Finding the biaxial strain in the (110) plane that gives CdAu (CsCl type) the wanted volume per atom

At what biaxial strain in the (110) plane does the volume per atom of CdAu (CsCl type) come to 18.36 Å³ (within 0.01 Å³)? To find out, we ran PBEsol calculations in GPAW 26.7.0. Runs can only be done at the following settings: -0.5, 0, +0.5 and +1 %.

We start at 0 % and get 18.28 Å³. Given that stretching a crystal usually gives it more volume, and with the last value too low, the search moves on to +1 %. That run gives 18.45 Å³. From a straight line through the last two points, the target should be at roughly +0.47 %. At +0.5 %, the nearest setting, we get 18.36 Å³. That lands within the tolerance, so we are done after three runs.